### Which biaxial strain in the (10-10) plane gives LiTaO3 (R3c) the wanted band gap

Using VASP with evGW0@r2SCAN, we vary the biaxial strain in the (10-10) plane for LiTaO3 (R3c) until its band gap comes to 5.81 eV, within 0.01 eV. Structures used here come from earlier relaxations with r2SCAN. The available runs cover -1.6, -0.8, 0, +0.8 and +1.6 % and no other settings.

At 0 %, the first result is 5.92 eV. Too high, but a single run does not tell us the direction. At +1.6 % the result is 5.81 eV. This is within the tolerance, so the search stops here.